### Determination of the biaxial strain in the (0001) plane yielding a specified mean nearest-neighbour distance for W2MoN3 (P-6m2)

A mean nearest-neighbour distance of 2.1945 Å, within 0.0010 Å, was sought for W2MoN3 (P-6m2) by varying the biaxial strain in the (0001) plane. All runs were performed with PBE in SIESTA 5.4.2. Calculations can be performed only at the following settings: -2, -1, 0, +1 and +2 %.

At 0 %, the first calculation yielded 2.1809 Å. Because stretching a crystal usually moves its atoms apart, a value that is too low indicates on which side the next setting should lie. Accordingly, +1 % was tried, with a result of 2.1873 Å. A straight line through the last two runs reaches the target at about +2.1 %. The nearest available setting, +2 %, gave 2.1941 Å. At +2 %, the result of 2.1941 Å satisfies the target of 2.1945 Å, so that three runs sufficed.